The question addressed here is at which biaxial strain in the (001) plane the strain normal to the plane of NiSiGe (half-Heusler) comes to -1.1 %, allowing a deviation of 0.3 %. Calculations with PBEsol, run in VASP, are used to answer it. Calculations in this data set can be run only at -2, -1, +1 and +2 %, and no intermediate settings are available.

At +2 %, the starting point, the calculation yields -2.5 %. The value so far was too low, and since a crystal that is stretched in a plane usually gets thinner across it, the search moved to +1 %, which gave -1.2 %. This meets the target of -1.1 % within the tolerance, and the search stopped after two runs in total.